Screening crystals that contain sodium by longitudinal speed of sound

Which of 10 crystals that contain sodium had a longitudinal speed of sound of 2.3 km/s, within 0.1 km/s? We calculated one candidate after another with MACE-MPA-0 in MACE.

Values of volume per atom for all candidates were already available from earlier calculations:

```json
[
  {"candidate": "Na2SnBiAsS6", "structure": "P3", "volume per atom (Å³)": 24.7},
  {"candidate": "NaLaRu2O6", "structure": "Imm2", "volume per atom (Å³)": 12.0},
  {"candidate": "NaTa2AgO6", "structure": "R3", "volume per atom (Å³)": 12.4},
  {"candidate": "Na4SiGeO6", "structure": "Cm", "volume per atom (Å³)": 13.9},
  {"candidate": "Na3Y2ScO6", "structure": "C2/m", "volume per atom (Å³)": 13.6},
  {"candidate": "Na3TaS4", "structure": "P-43m", "volume per atom (Å³)": 41.0},
  {"candidate": "Na3LiNb4N8", "structure": "R-3m", "volume per atom (Å³)": 12.0},
  {"candidate": "NaTiTa2O6", "structure": "Fm-3m", "volume per atom (Å³)": 12.7},
  {"candidate": "Na2MgSi2O6", "structure": "R-3", "volume per atom (Å³)": 12.5},
  {"candidate": "NaGa2AgSe4", "structure": "I-4", "volume per atom (Å³)": 26.7}
]
```

In earlier results for crystals that contain sodium, the longitudinal speed of sound was mostly lower when the volume per atom was larger. The candidates were chosen with this in mind.

The search began with NaTiTa2O6, at 6.3 km/s. This was too high, so the next candidate had a larger volume per atom: Na3TaS4, at 41.0 Å³. It gave 2.3 km/s. This was the crystal the search had been looking for, found after two runs.